The question is which pressure gives ZnS (P6_3mc) a density of 4.32 g/cm³, with a tolerance of 0.01 g/cm³. Runs with LDA in CP2K settle it. We can run the calculation only at 0, 1.5, 3 and 4.5 GPa.

At 1.5 GPa, the starting point, the calculation yields 4.40 g/cm³. So far the value is too high. Given that pressure raises the density, the search turns to 0 GPa, where the calculation yields 4.32 g/cm³. This meets the target 4.32 g/cm³ within the tolerance and ends the search after two runs.